The aim was to find which of 10 crystals of three elements had a transverse speed of sound of 3.21 km/s, within 0.07 km/s. The transverse speed of sound was calculated for one candidate at a time with SevenNet-l3i5 in SevenNet.

The volume per atom of each candidate was known from earlier calculations and is listed below.

| candidate | structure | volume per atom (Å³) |
|---|---|---|
| W4Si7Ge | Imm2 | 13.93 |
| Al2Co2Cu | I4/mmm | 12.39 |
| YAlO3 | R3 | 12.42 |
| TiGe2O6 | C2 | 16.35 |
| TiAlAs2 | P-4m2 | 24.32 |
| In2SbP | P3m1 | 31.64 |
| MgZnF4 | I4_1md | 11.77 |
| TaMoC2 | P-6m2 | 10.98 |
| CeNO4 | I4_1/amd | 11.99 |
| VMoC | R3m | 11.92 |

Earlier results for crystals of three elements showed that those with a larger volume per atom mostly had a lower transverse speed of sound. This trend guided the choice of candidates.

Candidate 1, Al2Co2Cu, gave a transverse speed of sound of 2.86 km/s. Since the value fell short of the target, TaMoC2 was chosen for its smaller volume per atom of 10.98 Å³. Its result was 3.68 km/s. A linear estimate from the last two results placed the target near a volume per atom of 11.79 Å³. The closest candidate left was MgZnF4, at 11.77 Å³, which gave 3.25 km/s. It matched 3.21 km/s within the tolerance, which identified it as the crystal looked for. The search took three runs.